This search goes through 14 crystals with the rock-salt structure looking for a density of 2.2 g/cm³, within 0.2 g/cm³. We run AM05 in SIESTA on one candidate at a time. For guidance we have the mean atomic mass of all candidates, as follows:

```
candidate  mean atomic mass (u)
MgSe                         52
CuH                          32
LaSe                        109
NaBr                         51
SnAs                         97
CaTe                         84
SnP                          75
TiN                          31
SnSb                        120
SrO                          52
YSb                         105
NaCl                         29
HfC                          95
ScSb                         83
```

Among crystals with the rock-salt structure, a higher mean atomic mass has mostly gone with a higher density in earlier results, so that is our guide here. We began with MgSe, whose density comes out at 4.1 g/cm³. The result is above the target, so the next pick has a lower mean atomic mass. That is NaCl, with 29 u, and it gives 2.1 g/cm³. That matches the target of 2.2 g/cm³, so this crystal is our answer and the search is done.